# Identifying a crystal with the required minimum direct gap among films with (11-20) faces that contain oxygen

Among 11 films with (11-20) faces that contain oxygen, which one has a minimum direct gap of 2.65 eV, to within 0.20 eV? Candidates are calculated one after the other with r2SCAN in VASP 6.6.1. The table below lists the previously calculated mean nearest-neighbour distance for each of the candidates.

```
candidate,crystal structure,film,mean nearest-neighbour distance (Å)
AlInO3(11-20),R3c,10.3 Å,1.908
ZnCdO2(11-20),R3m,6.9 Å,1.963
NaSbO3(11-20),R-3,8.0 Å,2.012
SrZrO2(11-20),R3m,5.5 Å,2.079
SrGeTeO6(11-20),P312,7.6 Å,1.911
ScInO3(11-20),P3m1,10.1 Å,2.060
NaLaO2(11-20),R-3m,5.4 Å,2.325
MgSiO3(11-20),R3c,7.3 Å,1.722
PdAs2O6(11-20),P-31m,9.8 Å,1.821
CsClO3(11-20),R3m,6.3 Å,1.811
LiNbO3(11-20),R3c,5.1 Å,1.853
```

The selection of candidates is guided by earlier results for films with (11-20) faces that contain oxygen, in which a larger mean nearest-neighbour distance mostly goes with a smaller minimum direct gap.

1. The search begins with ScInO3(11-20). Its minimum direct gap is calculated to be 2.21 eV.
2. Being below the target, this result points to a crystal with a smaller mean nearest-neighbour distance. NaSbO3(11-20), whose mean nearest-neighbour distance is 2.012 Å, gives 2.52 eV.

The value agrees with the target of 2.65 eV within the tolerance, so this crystal is the one being looked for.